We want the strain along [100] under uniaxial stress at which the lattice thermal conductivity at 300 K of HfO2 (Pca2_1) reaches 10.3 W/(m K), within 0.1 W/(m K). PET-OMAD-S calculations in UPET answer this. We restrict the search to the settings we can compute, which are -0.5, 0, +0.5 and +1 %.

Run one uses 0 % and yields 10.8 W/(m K).

Too high. To find the direction we need a second point. At +0.5 % the result is 10.3 W/(m K).

This is close enough. We end the search here.